# Among crystals that contain titanium: which crystal has the band gap we need

The task: among 13 crystals that contain titanium, find one whose band gap is 0.928 eV, within 0.100 eV. We run LDA in GPAW for one crystal at a time.

The table below lists the mean nearest-neighbour distance for every candidate, taken from earlier calculations.

```
candidate     structure  mean nearest-neighbour distance (Å)
TiPtSi     half-Heusler                                 2.51
Hf3TiO8           P-4m2                                 2.01
TiTa2N3           P-6m2                                 2.17
Zr2HfTiO8            P1                                 2.00
TiRh3        Cu3Au type                                 2.67
TiPI               P3m1                                 2.53
Ba2TiPbO6         Fm-3m                                 2.15
TiOs          CsCl type                                 2.63
ZrTiCN           P4/mmm                                 2.20
TiTaCN           P4/mmm                                 2.14
TiWSi4             C2/m                                 2.60
MgTiO3           I4/mcm                                 1.97
HfTiO4               Pc                                 1.90
```

Earlier results for crystals that contain titanium link the two properties the opposite way: a larger mean nearest-neighbour distance mostly comes with a smaller band gap. This holds for crystals that contain titanium, and we use it to guide the choice.

First candidate: HfTiO4. Its band gap is 2.929 eV. Too high. The next candidate should have a larger mean nearest-neighbour distance. We choose TiPtSi, whose mean nearest-neighbour distance is 2.51 Å, and get 0.881 eV. That is close enough to 0.928 eV. This crystal is the one we wanted.